The aim is to find which of 10 crystals of space group Cmce has a maximum atomic spin moment of 3.23 μB, within 0.10 μB. The maximum atomic spin moment is calculated for one candidate at a time with PBE in VASP 6.6.1.

Earlier calculations provide the volume per atom of all candidates. They are collected in the table below.

```
candidate,volume per atom (Å³)
CoSiSn2,18.48
Sr3FeSn2Sb,33.77
K2GaFeAs2,30.37
Ba2SrNiP3,28.09
Cr2AlSn2,17.52
VGa2NiMo,14.49
GaFeSn,18.24
Ta2Ni3P4,12.97
Mn2GeSn2,17.93
SrCa2CrBi3,34.04
```

Among crystals of space group Cmce, a larger volume per atom has mostly gone with a larger maximum atomic spin moment in earlier results. The choice of candidates follows this trend.

K2GaFeAs2 is calculated first and gives 2.75 μB. Below target. Next is Sr3FeSn2Sb, chosen for its larger volume per atom (33.77 Å³), with the result 2.48 μB. The value for Sr3FeSn2Sb went the wrong way, which shows that volume per atom does not fully determine the result. The search continues. Since the value is below the target, a crystal with a larger volume per atom is chosen next. This is SrCa2CrBi3 (34.04 Å³), which gives 3.27 μB. With this result the target of 3.23 μB is met, and the search stops after three runs.